Calculations with MACE-MPA-0 in MACE are used to find, among 12 crystals of space group Pm, one whose formation energy equals −2.194 eV/atom within 0.080 eV/atom. One candidate is calculated at a time. The mean nearest-neighbour distance of each candidate is known from earlier calculations and is listed below.

| candidate | mean nearest-neighbour distance (Å) |
|---|---|
| CoNi2RuGe4 | 2.390 |
| Ag2PdSn | 2.852 |
| Mg3Zn2CdO6 | 2.009 |
| Mn2Fe2CoNiPt2 | 2.529 |
| Ni4Si3Ge | 2.298 |
| Zr3TiAl3Ga | 2.892 |
| AlGaIn2O6 | 1.971 |
| Ni2PtRuSi2Ge2 | 2.397 |
| Co2PdPtSiGe3 | 2.382 |
| Mn2Rh2Pb3Sb | 2.715 |
| MnCoSb2As2 | 2.451 |
| Mg2ZnCuO4 | 1.957 |

Among crystals of space group Pm, a larger mean nearest-neighbour distance has mostly gone with a higher formation energy in earlier results, and the search uses this as a guide.

The first candidate is Zr3TiAl3Ga, with a formation energy of −0.434 eV/atom.

As the result exceeds the target, the next candidate should have a smaller mean nearest-neighbour distance. Ni4Si3Ge, with 2.298 Å, yields −0.457 eV/atom.

To bring the result down, a crystal with a smaller mean nearest-neighbour distance is chosen, namely AlGaIn2O6 at 1.971 Å, and it yields −2.140 eV/atom.

This crystal is the one that was sought, and the search ends here.